Finding a target surface energy among films with (11-20) faces

The task: find, among 13 films with (11-20) faces, a crystal whose surface energy is 1.07 J/m², within 0.04 J/m². Each candidate gets its own MACE-MPA-0 calculation in MACE.

From earlier calculations, each candidate has the following mean nearest-neighbour distance:

```
candidate          crystal structure   film  mean nearest-neighbour distance (Å)
MoSi3C4(11-20)                  P3m1  6.2 Å                                1.852
CdS(11-20)                  wurtzite  6.3 Å                                2.524
TaAgO3(11-20)                   R-3c  8.2 Å                                2.018
AlCuTe2(11-20)                  P3m1  6.4 Å                                2.594
CoAg(11-20)                     R-3m  5.4 Å                                2.468
MgTiO3(11-20)                    R-3  7.6 Å                                1.900
GeSnTeSe(11-20)                  R3m  8.4 Å                                2.723
FeTe(11-20)                NiAs type  6.0 Å                                2.551
InGaZnO4(11-20)                  R3m  5.0 Å                                1.959
Mg2PCl(11-20)                  P-6m2  4.5 Å                                2.484
Ga4CdAs4Se(11-20)                R3m  6.2 Å                                2.471
GaAlAs2(11-20)                   R3m  8.0 Å                                2.458
Ga2O3(11-20)                     R-3  5.1 Å                                1.852
```

Earlier results on films with (11-20) faces point to a trend: where the mean nearest-neighbour distance is larger, the surface energy is mostly lower. This trend guides the choice.

The first candidate is MgTiO3(11-20). It gives 1.19 J/m². The value is too high. Next comes TaAgO3(11-20), whose mean nearest-neighbour distance of 2.018 Å is larger, and it gives 0.86 J/m². We fit a straight line to the last two results and read off a mean nearest-neighbour distance of about 1.943 Å. Next is InGaZnO4(11-20), whose mean nearest-neighbour distance of 1.959 Å is closest. It gives 1.09 J/m². That value matches the target, 1.07 J/m², and the search ends after three runs.